The task: find, among 16 crystals that contain selenium, a crystal whose bulk modulus comes within 1 GPa of 72 GPa. LAMMPS 22 Jul 2025 computes one candidate after the other with Stillinger-Weber.

The following table collects the volume per atom of each candidate, as known from earlier calculations.

| candidate | structure | volume per atom (Å³) |
|---|---|---|
| Zn5HgTe3Se3 | P3m1 | 26.2 |
| Hg3SeS2 | Imm2 | 26.1 |
| Zn2Cd3TeSeS3 | P1 | 24.9 |
| Zn4Cd2Te2SeS3 | Cm | 24.7 |
| ZnCdHg3Te4Se | Cm | 31.4 |
| HgCdSe2 | P-4m2 | 27.9 |
| Zn4Cd3Se3S4 | R3m | 23.1 |
| Zn5CdSe2S4 | Cm | 21.7 |
| ZnCdHgSe3 | C222_1 | 26.1 |
| Cd2Hg2Se3S | Pm | 27.2 |
| Zn3Hg3Te4Se2 | Cm | 28.9 |
| Cd3SeS2 | Imm2 | 25.8 |
| Cd5Te4Se | R3m | 32.7 |
| Zn4CdTeSe4 | R3m | 24.8 |
| Hg5SeS4 | I-4m2 | 25.7 |
| Hg4TeSeS2 | P-4m2 | 27.8 |

Earlier results for crystals that contain selenium show that those with a larger volume per atom mostly have a lower bulk modulus. This trend guides the choice of candidates.

The search starts with Cd3SeS2. Its bulk modulus is 58 GPa. Since the value lies below the target, we choose Zn5CdSe2S4 for its smaller volume per atom, 21.7 Å³. Its result is 78 GPa. The last two results, joined by a straight line, suggest a volume per atom of about 22.9 Å³. Among those left, Zn4Cd3Se3S4 (23.1 Å³) fits best. Its result is 72 GPa. That matches the target of 72 GPa, and the search ends after three runs.